Calculations with r2SCAN in VASP are used to find the pressure at which the volume per atom of SnTe (CsCl type) comes to 28.05 Å³, within 0.20 Å³. The available runs cover 0, 2, 4 and 8 GPa and nothing in between.

The search opens at 0 GPa, where the result is 29.27 Å³. The value so far is too high. Since pressure lowers the volume per atom, the next setting to try is 2 GPa, which gives 28.07 Å³. The value meets the target of 28.05 Å³ within the tolerance. The search is complete after two runs.